The aim is to find, among 11 crystals of four elements, one whose minimum direct gap equals 2.17 eV within 0.20 eV. Candidates are calculated one at a time with GLLB-SC, using GPAW 26.7.0. Prior to these calculations, the structures were relaxed with PBE. The mean atomic mass of each candidate is already known and is listed below.

\begin{tabular}{lrr}
\hline
candidate & structure & mean atomic mass (u) \\
\hline
ZnCd2PbSe4 & P3m1 & 101.7 \\
MgCd2TeSe2 & P3m1 & 89.1 \\
CaTi2PbO6 & P4mm & 43.9 \\
Be3CdHgSe5 & Imm2 & 73.5 \\
SnPb2SeS2 & P3m1 & 112.7 \\
Be2Cd2HgSe5 & P3m1 & 83.8 \\
Cd4Te2SeS & Pm & 102.0 \\
Mg2CdHgTe4 & Cm & 109.0 \\
CsRbLi4Cl6 & C2/m & 38.2 \\
Cs2InAgCl6 & Fm-3m & 70.1 \\
Al4InBN6 & P3m1 & 26.5 \\
\hline
\end{tabular}

The choice of candidates follows a trend from earlier results for crystals of four elements: a higher mean atomic mass mostly comes with a smaller minimum direct gap.

For Be2Cd2HgSe5, the first candidate, the minimum direct gap comes out as 0.65 eV. The value is too low. We therefore turn to Cs2InAgCl6, whose mean atomic mass is lower at 70.1 u, and obtain 2.53 eV. From the last two results, a linear estimate suggests a mean atomic mass of about 72.7 u. Among the remaining crystals, Be3CdHgSe5 (73.5 u) is closest, and its value is 2.11 eV. The search is thus complete after three runs, with this crystal as the result.